Calculations with PBEsol in VASP were used to establish the pressure at which Y2C (R-3m) attained a product of resistivity and mean free path of 16.20 ×10⁻¹⁶ Ω m², with a tolerance of 0.01 ×10⁻¹⁶ Ω m². The grid of settings comprised 0, 1.5, 3, 4.5 and 6 GPa only.

The first run, at 0 GPa, gave 17.48 ×10⁻¹⁶ Ω m². Since the result from the extreme setting used first was too high, all remaining candidates lay on one side of it. The run with 3 GPa followed and yielded 16.23 ×10⁻¹⁶ Ω m². The target had not yet been reached, although the last step went the right way, so the next run was made at 6 GPa, with the result 15.95 ×10⁻¹⁶ Ω m². With the target between the values obtained at 3 GPa and 6 GPa, a run at the intermediate setting 4.5 GPa was performed, yielding 16.20 ×10⁻¹⁶ Ω m². The value was within the tolerance, and the search was complete after four runs.